Our aim was to locate the pressure at which LiAlO2 (R-3m) has a lattice parameter a of 2.8072 Å, allowing a deviation of 0.0010 Å, and we did this through a series of PBEsol calculations in ABINIT 10.8.3. Only the settings 0, 1.5, 3 and 4.5 GPa were available for runs, and no values between them have been computed.

We began at 1.5 GPa and obtained 2.8004 Å.

The value obtained so far was too low, and since pressure usually shortens the lattice parameters, the search moved to 0 GPa, which gave 2.8078 Å.

This lies within the tolerance, so the search ended here after two runs.